**Finding the biaxial strain in the (010) plane at which PdPt2IrSi4 (Pm) reaches a target mean nearest-neighbour distance**

The aim here is to find the biaxial strain in the (010) plane at which the mean nearest-neighbour distance of PdPt2IrSi4 (Pm) equals 2.4078 Å to within 0.0009 Å. The calculations use r2SCAN as implemented in VASP. Calculations are available only at -1, 0, +1 and +2 %.

The search starts at 0 %, where the result is 2.4143 Å. So far the value is too high. It is known that stretching a crystal usually moves its atoms apart. The next run accordingly used -1 % and obtained 2.4077 Å. The run at -1 % gives 2.4077 Å, which meets the target of 2.4078 Å. The search took two runs.